Worked example: the strain along [0001] under uniaxial stress at which Zn2GeSnO6 (R3) reaches a given minimum direct gap

Worked exercise: using HSE06@PBE in GPAW, determine the strain along [0001] under uniaxial stress for which the minimum direct gap of Zn2GeSnO6 (R3) equals 3.14 eV to within 0.02 eV. It should be borne in mind that the atomic positions and cell shapes come from a prior relaxation with PBEsol. Runs are available at -1.5, 0, +1.5 and +3 % only, so the answer must be sought among these settings.

A first calculation at 0 % yields 3.25 eV.
The value is above the target. One run alone does not show the direction to move in, so we try +3 % next and obtain 3.02 eV.
Drawing a straight line through the two most recent results, we expect the target near +1.4 %. We therefore run at +1.5 %, the closest setting to hand, and obtain 3.14 eV.
That result is close enough to the target of 3.14 eV, and the search ends after three runs.

All of the calculations discussed so far are summarised below, in the order in which they were made.

| strain (%) | minimum direct gap (eV) |
|---|---|
| 0 | 3.25 |
| 3 | 3.02 |
| 1.5 | 3.14 |